Screening crystals that contain indium for a given shear modulus

The aim is to find, among 12 crystals that contain indium, a crystal with a shear modulus of 42 GPa, to within 1 GPa. Each candidate is calculated in turn with PET-OMat-S in UPET. I start from the volumes per atom of the candidates, which earlier calculations provide:

```
candidate,structure,volume per atom (Å³)
Sc5In3N8,Pmm2,12.1
YSc3In4N8,P3m1,15.7
AlIn2Sb3,Imm2,34.2
AlInTlAs3,Cm,28.1
In2S3,R-3c,22.9
Mg2In3Ag3,P-6m2,21.0
Al3GaIn2SbAs5,Cm,26.5
In3Ag5,P-3m1,21.2
In2FeCu4W,R-3m,14.8
InSb,NiAs type,29.6
Al3Ga2InTe6,Cm,26.8
In4Ni5Sn,Cm,17.0
```

I rely on a trend from earlier results for crystals that contain indium: those whose volume per atom is larger mostly have a shear modulus that is lower.

The first candidate is In4Ni5Sn, and its shear modulus comes out as 26 GPa.

Since the value falls short, I move to a smaller volume per atom and choose Sc5In3N8 (12.1 Å³). The result is 112 GPa.

A straight line through the last two results puts the target at a volume per atom of about 16.1 Å³. Of those left, YSc3In4N8 comes nearest (15.7 Å³), and it gives 42 GPa.

It matches the target of 42 GPa, and I stop after three runs.